I want to find which of 14 crystals of four elements has a band gap of 1.712 eV, within 0.100 eV. I calculate the band gap one candidate at a time with r2SCANh in the unnamed plane-wave code. The geometries come from an earlier relaxation with r2SCAN. The candidates and their mean atomic masses, which are already known:

| candidate | structure | mean atomic mass (u) |
|---|---|---|
| Y2HfGeO7 | Cm | 49.2 |
| Zr2SiGeO8 | Imm2 | 34.3 |
| SnPb3Te2Se2 | Pm | 144.2 |
| CdPbSeS | Pmm2 | 107.7 |
| MgCdSeS | Pmm2 | 61.9 |
| Zr2SiGeO8 | Cmmm | 34.3 |
| Bi4AsIO4 | C2/m | 110.2 |
| Mg2Zn2SeS3 | P3m1 | 44.3 |
| LiTaCu2Se4 | P-42m | 78.9 |
| LiTaCu2Te4 | P-42m | 103.2 |
| Zr2SiGeO8 | I-4m2 | 34.3 |
| Mg3Si2GeP6 | C2 | 32.3 |
| Pb8Te4SeS3 | R-3m | 146.4 |
| PtPb3Te2Se2 | Pm | 153.7 |

Earlier results for crystals of four elements show that those with a higher mean atomic mass mostly have a smaller band gap. I use this to guide the choice.

The first candidate is Pb8Te4SeS3, and its band gap comes out as 1.234 eV.

To bring the value up I go to a lower mean atomic mass: SnPb3Te2Se2 at 144.2 u gives 1.003 eV.

The result for SnPb3Te2Se2 moved away from the target, against the rule of thumb, so the mean atomic mass is not all that counts. I continue the search. To bring the value up I go to a lower mean atomic mass: Bi4AsIO4 at 110.2 u gives 0.942 eV.

Against the rule of thumb, Bi4AsIO4 takes the value further from the target. So the mean atomic mass is not the only factor, and the search continues. To bring the value up I go to a lower mean atomic mass: LiTaCu2Se4 at 78.9 u gives 2.326 eV.

Going by a straight line through the last two results, the target lies near a mean atomic mass of 92.8 u. The closest remaining candidate is LiTaCu2Te4, at 103.2 u, which gives 1.748 eV.

So this is the one, found after five runs.